# Finding a crystal with a chosen substitution energy among selenium-doped crystals

Out of 10 selenium-doped crystals, we look for one with a substitution energy of 7.9 eV, within 0.3 eV, and compute the substitution energy one candidate at a time with PET-OMat-S in UPET.

Earlier calculations already give the distance to the site's neighbours of each candidate, so we list them here.

```
candidate  crystal structure                                                                defect  mean distance to neighbours (Å)
YSc2InN4               I-4m2                                            Se-doped, cell of 32 atoms                           2.5598
ZrNbN2                 P-3m1                                            Se-doped, cell of 32 atoms                           2.4825
SiO2                  P3_221                                            Se-doped, cell of 27 atoms                           1.8586
Sr2AsF                P4/mmm     Se-doped, −3% biaxial strain in the (001) plane, cell of 32 atoms                           3.2690
Ti2InN              P6_3/mmc                                            Se-doped, cell of 32 atoms                           2.3852
BC2N                    Pmm2                                            Se-doped, cell of 32 atoms                           1.9053
Ta2AsP                  Imm2                                            Se-doped, cell of 36 atoms                           2.6194
CsBr                  I4/mmm   Se-doped, −1.5% biaxial strain in the (001) plane, cell of 32 atoms                           3.5878
NaCl                    Immm  Se-doped, +0.75% biaxial strain in the (110) plane, cell of 32 atoms                           2.8916
MgCdTe2                P-4m2                                            Se-doped, cell of 32 atoms                           2.6784
```

Earlier results for selenium-doped crystals show that those with a larger distance to the site's neighbours mostly have a lower substitution energy. We use that to pick which candidate to try. We begin with Se-doped NaCl and get 3.4 eV. Too low. We move to a smaller distance to the site's neighbours and take Se-doped Ti2InN, whose distance to the site's neighbours is 2.3852 Å. It gives 3.7 eV. That lands too low. We choose Se-doped SiO2, which has a smaller distance to the site's neighbours of 1.8586 Å, and get 7.9 eV. This crystal fits 7.9 eV, and the search ends here after three runs.